At which biaxial strain in the (001) plane does the mean nearest-neighbour distance of Cs3RbCl4 (Cmmm) come to 3.5483 Å, within a tolerance of 0.0030 Å? To answer this, a series of PET-OMat-S calculations was run in UPET. Calculations are available only at -1, 0, +1 and +2 %, so the answer can be given only in terms of these settings.

The first setting tried is +2 %, which gives 3.6073 Å. The present value is too high. Given that stretching a crystal usually moves its atoms apart, the appropriate step is towards 0 %, and the run at that setting returned 3.5671 Å.

The last two runs, joined by a straight line, suggest that the target lies at about −0.9 %. The next run therefore uses −1 %, the nearest setting available, and gives 3.5481 Å. With this value inside the tolerance, the search is complete, having taken three runs in total.

All of the calculations mentioned in this section are gathered in the following table, which preserves the order in which they were made.

| strain (%) | mean nearest-neighbour distance (Å) |
|---|---|
| 2 | 3.6073 |
| 0 | 3.5671 |
| −1 | 3.5481 |